Screening crystals of space group P-6m2 for a target mean nearest-neighbour distance

The aim of this numerical experiment is to find, among 14 crystals of space group P-6m2, one whose mean nearest-neighbour distance is 2.4126 Å within 0.0300 Å. The mean nearest-neighbour distance is calculated with SevenNet-l3i5 in SevenNet, one candidate at a time.

To guide the search, we use the mean atomic mass, which is known for each candidate and is shown below.

```
candidate    mean atomic mass (u)
SiGe                           50
Mn2CoIrGe2                     84
SiC                            20
Sr4AlGa3Ge4                    73
Ni2SeS                         57
AlGaIn2Se6                     80
TiNb2CN2                       46
Fe2AsBr                        67
LiNbO2                         33
HfTaAl3C4                      54
Ni5CuRu                        65
Sc6BiSb                        75
Ti6BiSb                        77
BaSrGe2S6                      56
```

Since earlier results for crystals of space group P-6m2 show a larger mean nearest-neighbour distance mostly accompanying a higher mean atomic mass, this relation serves as a guide in the search.

1. As the first candidate we take HfTaAl3C4. Its mean nearest-neighbour distance comes out at 2.0834 Å.
2. Because the last result is too low, we move to Sr4AlGa3Ge4, whose mean atomic mass of 73 u is higher. The calculation yields 2.8094 Å.
3. By a straight line through the last two results, the target lies near a mean atomic mass of 63 u. Ni5CuRu comes closest among the rest (65 u) and gives 2.4905 Å.
4. This is too high, so the next candidate should have a lower mean atomic mass. We choose Ni2SeS, whose mean atomic mass is 57 u, and obtain 2.4289 Å.

The crystal therefore matches the target within the tolerance and is the one the search was looking for.